The task in this entry is to find the strain along [010] under uniaxial stress at which the volume per atom of Al5InP6 (Cm) comes to 22.12 Å³, with a tolerance of 0.02 Å³. I use GFN1-xTB in tblite. For this question I am restricted to runs at -3, -2, -1 and 0 %.

At −3 % the result is 22.01 Å³. So far the result is too low. It is known that stretching a crystal usually gives it more volume. This points me to −1 %, and that run gives 22.23 Å³. Drawing a straight line through the two latest results, I expect the target at roughly −2.0 %. The nearest setting I can use is −2 %. It gives 22.12 Å³. The result falls inside the tolerance, and I stop the search at this point.